Finding the biaxial strain in the (0001) plane that gives Nb3V3Sn2 (R32) the density of states near the Fermi level I want

To find the biaxial strain in the (0001) plane at which Nb3V3Sn2 (R32) has a density of states near the Fermi level of 1.35 states/eV per atom (within 0.01 states/eV per atom), I ran a series of LDA calculations with VASP. Only -0.8, 0, +0.8 and +1.6 % are available as settings for the runs.

The first run, at 0 %, gives 1.37 states/eV per atom. The result lies above the target, and a second run at +1.6 % is needed to see which way the value moves. It comes out at 1.27 states/eV per atom.

With the target bracketed by 0 % and +1.6 %, a run at +0.8 % between them comes out at 1.32 states/eV per atom. Both 0 % and +0.8 % were run, and the target of 1.35 states/eV per atom sits between their results, but neither is close enough to count. Of the two, 0 % is closer at 1.37 states/eV per atom. Drawing a straight line between the two results gives an estimate of about +0.32 %.